This section describes a search: at which pressure does the density of MoN2 (P6_3/mmc) come to 7.698 g/cm³, within 0.020 g/cm³? The calculations were done with PET-OMat-S+D3(BJ), using UPET 0.3.1. For this question the available settings are 0, 5, 10, 15 and 20 GPa. Intermediate values cannot be run.

The first run, at 0 GPa, gives 7.300 g/cm³.

The result so far is too low, and pressure raises the density. On that basis the search continues with 10 GPa, which returns 7.503 g/cm³.

The last two points, joined by a straight line, suggest about 19.6 GPa. We take the nearest available setting, 20 GPa, which gives 7.694 g/cm³.

This is within the tolerance, so the search ends here.